### The share of Te replaced by S that gives In2TeC (R3m) a chosen mean nearest-neighbour distance

For In2TeC (R3m), the mean nearest-neighbour distance depends on share of Te replaced by S. The aim is a value of 2.3555 Å, within 0.0050 Å. The calculations are done with PBE in GPAW 26.7.0. The settings at which a calculation may be performed are restricted to 0, 33.3, 66.7 and 100 %.

The first result is 2.2934 Å. It comes from the run at 100 %. The first run used a setting at one end of the range. Its result was too low. Only settings on one side remain. The next run uses 33.3 %. It gives 2.3564 Å. The target is 2.3555 Å, and this is within the tolerance. We stop here.